Finding the share of In replaced by Al at which Ga2In3As2P3 (Cm) reaches a chosen lattice parameter b

Using UPET 0.3.1 with PET-OMat-S, several runs were made to find the share of In replaced by Al at which Ga2In3As2P3 (Cm) has a lattice parameter b of 3.959 Å, allowing a difference of 0.009 Å. Calculations can only be carried out at the following settings: 0, 33.3, 66.7 and 100 %.

The value at 66.7 %, the first setting tried, is 4.010 Å.

This is higher than the target. To see which direction helps, a second run is made at 33.3 %, with a result of 4.075 Å.

A linear estimate from the last two runs gives about 93 %. The next run is therefore made at 100 %, the nearest available setting, and gives 3.958 Å.

This is within the tolerance of the target, so the search ends here.